The question for Ta2NbCo9 (P4/mmm) is this: at which pressure does its mean nearest-neighbour distance come to 2.5476 Å, within 0.0020 Å? Calculations with MACE-MPA-0 in MACE 0.3.16 will tell us. The only settings at which we can run the calculation are 0, 5, 10 and 15 GPa.

Starting at 5 GPa, we obtain 2.5649 Å. We know that pressure usually brings the atoms closer together. With the current value too high, this points us toward 15 GPa, and the run there gives 2.5344 Å. A straight line through the last two runs reaches the target at about 10.7 GPa. The nearest available setting is 10 GPa, which gives 2.5489 Å. That falls within the tolerance, so no further runs are needed, and the search is complete after three runs.